Workflow record: ionisation energy of GaSe (P-6m2) controlled by number of layers

Runs with PBEsol+D3(BJ) in VASP were made to find the number of layers at which GaSe (P-6m2) had an ionisation energy of 5.48 eV, within 0.03 eV. These calculations started from structures that had already been relaxed with PBE+D3(BJ). The workflow allowed runs at 1, 2, 3 and 4 layers and at no other settings.

The first run, at 4 layers, gave 5.21 eV.

The first run sat at one end of the range of settings and fell short of the target. With settings left on one side only, 2 layers was chosen next. It gave 5.47 eV. This met the tolerance, and no further runs were needed. In total, two runs were made.